### Finding the biaxial strain in the (001) plane that gives Ba2ZrPbO6 (I4/m) the minimum direct gap I want

Which biaxial strain in the (001) plane brings the minimum direct gap of Ba2ZrPbO6 (I4/m) to 2.117 eV, within 0.010 eV, can be answered with PBEsol calculations in VASP, and that is what was done here. We can run the calculation at -0.8, 0, +0.8 and +1.6 % and at no other setting.

A first calculation at −0.8 % comes out at 2.251 eV.

The first run used the setting at the very end of the range, and its result was too high, so the search continued with the settings on the only side left, beginning with +0.8 %. It gave 2.123 eV. This is close enough to the target of 2.117 eV, and the search ends after two runs.